Which thickness of a film with (10-10) faces gives PtTe (NiAs type) the mean nearest-neighbour distance we want?

I want the mean nearest-neighbour distance of PtTe (NiAs type) to come to 2.768 Å, within 0.002 Å, and I search for the thickness of a film with (10-10) faces that achieves this with PET-OMat-S calculations in UPET. I can only run the calculations at 7.3, 11, 14.6 and 18.3 Å, so the answer must be picked from these settings.

My first run, at 11 Å, gives 2.787 Å. This is too high, and one run does not tell me which way to go. So I make a second run at 14.6 Å, which gives 2.797 Å.

Wrong direction. I therefore try 7.3 Å on the opposite side, which gives 2.769 Å. This is within the tolerance of the target, so I stop here after three runs.